The task is to find the pressure at which LuYAl2O6 (P4/mmm) has a density of 7.027 g/cm³, within 0.020 g/cm³. Each trial is a PBEsol calculation in VASP. It should be borne in mind that the computations are limited to 0, 4, 8 and 16 GPa.

The first run, at 16 GPa, gives 7.487 g/cm³. As the current value is too high and pressure raises the density, the search moves to 8 GPa. This gives 7.266 g/cm³. The straight line through the last pair of points crosses the target at about -0.7 GPa, so the next run is at 0 GPa, the nearest setting. It yields 7.022 g/cm³. We are within the tolerance, so the search is complete.